We have 10 crystals of three elements, and we want to find one with a band gap of 1.4 eV, within 0.2 eV. The band gap is calculated with HSE06 in VASP 6.6.1, one candidate at a time. The crystal structures used here were relaxed beforehand with a different method, r2SCAN.

We already know the mean atomic mass of every candidate. It is shown in the table below.

| candidate | structure | mean atomic mass (u) |
|---|---|---|
| W2TeO9 | P4/mmm | 53 |
| MgZrO3 | P4mm | 33 |
| Al4SbAs3 | Amm2 | 57 |
| Zr3SnO8 | Immm | 43 |
| Cs5Cd2As3 | I4/mmm | 111 |
| Y4SiO8 | C2/m | 39 |
| HfSiO4 | I4_1/amd | 45 |
| Ga3In2As5 | I-4m2 | 81 |
| GaBSb2 | P-4m2 | 81 |
| Hg7SeS6 | Imm2 | 120 |

Earlier results for crystals of three elements show that those with a higher mean atomic mass mostly have a smaller band gap. We can use this to guide our choice among the candidates.

1. To begin, we calculate GaBSb2 and obtain a band gap of 0.4 eV.
2. Since the value is too low, a crystal with a lower mean atomic mass is chosen next. This is Al4SbAs3, with 57 u, and it gives 1.5 eV.

This matches the target of 1.4 eV, so this crystal is the one we were looking for. The search took two runs.